Among 13 crystals of three elements, the search is for a crystal with an electronic permittivity of 2.6, within 0.2, and the candidates are taken one by one and calculated with r2SCAN using the unnamed code.

For each of the candidates, the minimum direct gap is known from previous calculations, as summarised in the table that follows.

```
candidate,structure,minimum direct gap (eV)
CaSO4,F-43m,5.724
Y2Ti2O7,Fd-3m,3.301
SrTiO3,I4/mcm,2.311
GeSiC2,P3m1,4.171
MgCd3S4,I-42m,2.120
NaInS2,Pna2_1,2.612
YNbO4,C2/m,4.363
ScInN2,Pmn2_1,1.932
Mg2TiO4,spinel,5.003
Ba4CaO5,I4/m,2.572
RbCaF3,cubic perovskite,7.563
CdZnS2,P-4m2,1.927
Mg4Te3Se,Pm,2.706
```

Previous results for crystals of three elements suggest an opposing trend: where the minimum direct gap is larger, the electronic permittivity is mostly lower, and the search draws on this.

1. Starting with YNbO4, the calculation gives an electronic permittivity of 4.0.
2. With the value too high, the next choice is CaSO4, which has a larger minimum direct gap of 5.724 eV and gives 1.8.
3. A linear estimate from the two latest results gives a minimum direct gap of about 5.229 eV for the target, and Mg2TiO4, which at 5.003 eV comes nearest among the remaining crystals, gives 3.6.

Across the three runs carried out, no crystal met the requirement. The guiding rule and the values already obtained indicate that the desired minimum direct gap should lie between 5.003 eV and 5.724 eV, and because none of the untried candidates falls inside these bounds, the search was brought to an end. The nearest value was found for CaSO4, namely 1.8.